The task is to find which of 12 crystals of three elements has a mean nearest-neighbour distance of 2.8528 Å, within 0.0500 Å. The mean nearest-neighbour distance is calculated for one candidate at a time with PBE+D3(BJ) in VASP. For all candidates the mean atomic mass is available in advance:

```
candidate  structure  mean atomic mass (u)
LiLaO2        P4/mmm                  44.5
TaAsF8          Cmmm                  40.8
AlIn3O6           R3                  46.7
WMoSe4            Cc                  99.3
SbI3Cl8          P-1                  65.5
VSbBr8            P2                  81.2
TaNb3S8         P2/m                  59.7
HfNbSe4         C2/m                  97.9
ScB7N8            Cm                  14.5
ScB2N3            Cm                  18.1
Cd2Sb2Te5      P-3m1                 122.9
BiSeBr          Pnma                 122.6
```

Earlier results show that mean nearest-neighbour distances of crystals of three elements mostly rise with their mean atomic masses. The choice of candidates follows this.

1. The first candidate is ScB7N8. Its mean nearest-neighbour distance comes out as 1.4777 Å.
2. Too low. Moving to a higher mean atomic mass, the next run is BiSeBr (mean atomic mass 122.6 u), with a result of 2.8628 Å.

This crystal is the one sought, and the search ends.